The aim is to find, among 16 crystals of three elements, one whose longitudinal speed of sound comes to 3.8 km/s, within 0.2 km/s. I ran PET-OMAD-S in UPET for one candidate at a time. For reference, this table shows the volume per atom of each candidate from earlier calculations.

```
candidate          volume per atom (Å³)
Si3Ge5Pb2 (Imm2)                 24.778
ScAl2In (P4/mmm)                 18.528
In5As2P3 (R3m)                   26.510
Mg4SeO3 (Pm-3m)                  12.584
ZnCd3Se4 (Cm)                    26.628
Al4Co3Ru (Im-3m)                 11.778
Y2ZnSe4 (spinel)                 26.115
ScGaNi2 (Heusler)                13.231
Ga2In5Sb7 (R3m)                  32.861
ZrTiN2 (P-6m2)                   10.519
TlCu2S2 (I4/mmm)                 18.286
Al5As2P3 (R3m)                   21.397
Zr4ZnPt (C2/m)                   19.524
BaTiF6 (R-3m)                    14.189
GaInO3 (P6_3/mmc)                11.581
Al3AsP2 (I-4m2)                  21.235
```

For crystals of three elements, the earlier data suggest a pattern: the volume per atom and the longitudinal speed of sound mostly move in opposite directions. So when I needed a lower longitudinal speed of sound, I looked at candidates with a larger volume per atom.

First I calculated Si3Ge5Pb2 and got 4.1 km/s.

That is too high, so I moved to a crystal with a larger volume per atom: In5As2P3, at 26.510 Å³. It gave 4.4 km/s.

The result for In5As2P3 moved away from the target, against the rule of thumb, so the volume per atom is not all that counts here. I carried on with the search regardless. To bring the value down, I turned to a crystal with a larger volume per atom. That was ZnCd3Se4, at 26.628 Å³, which gave 3.7 km/s.

That matches the target of 3.8 km/s within the tolerance, which makes this crystal the one sought. The search took three runs.